Our task is to locate the biaxial strain in the (001) plane that brings the onset of strong absorption of MgSe (zinc blende) to 3.78 eV, within 0.01 eV, by means of PBEsol calculations in Elk. The geometries were not optimized anew: they had been relaxed beforehand with HSE06. The search is restricted to the settings at which runs can be performed, namely -3, -1.5, 0, +1.5 and +3 %.

Starting at -3 %, we obtain 3.85 eV. The first run was made at the extreme setting, and the value obtained is too high. Only settings on one side remain, so 0 % is taken next. It gives 3.78 eV. This agrees with the target within the tolerance, and the search concludes.